Here we search 11 gold-doped crystals for a change in volume per atom of 2.57 %, to within 0.10 %. Each candidate is calculated in turn with PBEsol, using GPAW 26.7.0.

Earlier calculations already give the distance to the site's neighbours of each candidate:

```
candidate   crystal structure                                                             defect  mean distance to neighbours (Å)
InCuSe2                 I-42d                                         Au-doped, cell of 32 atoms                            2.573
Al2CuO4                spinel                                         Au-doped, cell of 28 atoms                            2.109
Li                       R-3m                                         Au-doped, cell of 48 atoms                            2.864
Cu                        fcc                                         Au-doped, cell of 27 atoms                            2.595
NiPd2PtSi2              P-4m2                                         Au-doped, cell of 24 atoms                            2.683
Y2NiPdBi2                 R3m                                         Au-doped, cell of 24 atoms                            2.912
PdTe                NiAs type                                         Au-doped, cell of 32 atoms                            2.849
CoSi2                    R-3m  Au-doped, −1% biaxial strain in the (111) plane, cell of 24 atoms                            2.485
PtIrMo6                  Pm-3                                         Au-doped, cell of 32 atoms                            2.792
HfNi2Si2               I4/mmm                                         Au-doped, cell of 25 atoms                            2.408
GeSnTeSe                  R3m                                         Au-doped, cell of 28 atoms                            2.564
```

For gold-doped crystals, earlier data suggest the distance to the site's neighbours and the change in volume per atom mostly move in opposite directions: a larger distance to the site's neighbours usually means a smaller change in volume per atom. This steers the search. Candidate one is Au-doped NiPd2PtSi2, and it gives 1.02 %. Since the value falls short, we turn to Au-doped CoSi2, with a smaller distance to the site's neighbours of 2.485 Å. The result is 2.45 %. By a straight line through the two latest points, the target corresponds to a distance to the site's neighbours of about 2.468 Å. We pick Au-doped HfNi2Si2, at 2.408 Å, and get 2.59 %. This crystal meets the target, so the search is done.